**Searching among selenium vacancies for a given defect formation energy**

One at a time, candidates from 11 selenium vacancies are calculated with PBE+D3(BJ) in VASP, until one shows a defect formation energy of 2.08 eV within 0.07 eV. Earlier calculations give the maximum shift of a host atom of each candidate, as listed below.

```
candidate   crystal structure                                                                              defect  max. shift of a host atom (Å)
Ga8Se7S                    P1                                          Se vacancy (site 6 of 7), cell of 31 atoms                          0.221
Sb2Se3                   Pnma                                          Se vacancy (3-fold site), cell of 39 atoms                          0.638
WMoSe3S                  P3m1                                          Se vacancy (site 1 of 3), cell of 23 atoms                          0.044
W2Mo2Se5S3                 Pm                                          Se vacancy (site 2 of 5), cell of 23 atoms                          0.069
ZrSeS                   P-6m2                                                        Se vacancy, cell of 23 atoms                          0.528
Ti3TaSe8                P-3m1                                          Se vacancy (site 2 of 4), cell of 35 atoms                          0.300
W3MoSe7S                 P3m1                                          Se vacancy (site 5 of 7), cell of 35 atoms                          0.046
BiSe                    P-3m1                                          Se vacancy (site 1 of 3), cell of 35 atoms                          0.252
NbW3Se8                  Pmm2                                          Se vacancy (site 1 of 4), cell of 23 atoms                          0.094
TiSn2Se3S3               P3m1                                          Se vacancy (site 3 of 3), cell of 35 atoms                          0.697
SnSe2                  P6_3mc  Se vacancy (site 1 of 2), −3% biaxial strain in the (0001) plane, cell of 23 atoms                          0.551
```

For selenium vacancies, earlier results suggest that the defect formation energy is mostly lower where the maximum shift of a host atom is larger. The choice of candidates follows this trend.

For the first candidate, the Se vacancy in NbW3Se8, the result is 3.40 eV.

Since the value is too high, the search turns to a larger maximum shift of a host atom, choosing the Se vacancy in TiSn2Se3S3 (0.697 Å). It gives 1.31 eV.

A linear estimate places the target at a maximum shift of a host atom of about 0.475 Å. The nearest candidate still available is the Se vacancy in ZrSeS, with 0.528 Å, and its result is 2.16 eV.

On a straight line through the two latest results, the target corresponds to a maximum shift of a host atom near 0.544 Å. Next is the Se vacancy in SnSe2, the closest of those left at 0.551 Å. It gives 1.32 eV.

The search ended without a match. Judging by the results so far and the rule that guided the search, the wanted crystal should have a maximum shift of a host atom between 0.528 Å and 0.551 Å, but none of the untried candidates falls in that range. The closest result was that of the Se vacancy in ZrSeS, at 2.16 eV.